Which strain along [001] under uniaxial stress gives SiO2 (C222_1) a volume per atom of 15.83 Å³, within 0.02 Å³? We find out by calculation with Tersoff in LAMMPS 22 Jul 2025. Only the settings -2, -1, 0, +1 and +2 % are open to us.

We begin at -2 %. The result is 15.45 Å³.
So far the value is too low. We know that stretching a crystal usually gives it more volume. The search therefore moves to 0 %. The result is 15.70 Å³.
Fitting a straight line to the last two runs gives about +1.0 %. So the next run is at +1 %. It gives 15.82 Å³.
This falls within the tolerance. No further runs are needed.